Selection among crystals that contain indium by minimum direct gap

The aim is to identify which of 12 crystals that contain indium has a minimum direct gap of 2.730 eV, within 0.100 eV. The minimum direct gap is calculated for one candidate at a time, using HSE06@PBE in GPAW 26.7.0. Prior to these calculations, all structures were relaxed with PBEsol. The following table lists the candidates and their known mean atomic mass.

```
candidate   structure  mean atomic mass (u)
AlGa6InN8          Cm                  42.0
LiIn2AuSe4        I-4                  93.7
AlInS3            R3c                  47.6
LiInO2           R-3m                  38.4
KInPI             R3m                  77.9
LiInTe2         I-42d                  94.2
NbInTe2O2        P2_1                  82.5
InCd2AgS4      Pmn2_1                  72.0
GaInS3           C2/m                  56.1
Rb2NaInF6       Fm-3m                  42.3
GaInBP3          P3m1                  48.0
InBAsP         Pmn2_1                  57.9
```

Earlier results for crystals that contain indium show that those with a higher mean atomic mass mostly have a smaller minimum direct gap. This relation is used to guide the choice of candidates.

1. Starting with Rb2NaInF6, the result obtained is 7.730 eV.
2. This is too high, so a crystal with a higher mean atomic mass is chosen next: LiInTe2, with a mean atomic mass of 94.2 u. It gives 2.211 eV.
3. The straight line through the two latest results reaches the target at a mean atomic mass near 89.3 u. LiIn2AuSe4, whose mean atomic mass of 93.7 u is the closest among those left, gives 1.051 eV.
4. The calculation for LiIn2AuSe4 moves the result away from the target. Since this contradicts the rule of thumb, the mean atomic mass cannot be the only relevant factor. The search proceeds with the remaining candidates. Since the result falls short of the target, the next candidate should have a lower mean atomic mass. KInPI, at 77.9 u, is selected and yields 1.869 eV.
5. A straight line through the last two results places the target at a mean atomic mass of about 61.3 u. Of the remaining candidates, InBAsP comes closest, at 57.9 u, and gives 0.823 eV.
6. Against the expected trend, InBAsP lies further from the target than before. The mean atomic mass evidently does not determine the result alone, and the search proceeds. Being below the target, this result points to a crystal with a lower mean atomic mass. AlInS3, whose mean atomic mass is 47.6 u, gives 2.764 eV.

At 2.764 eV, the value for AlInS3 is sufficiently close to 2.730 eV, completing the search after six runs.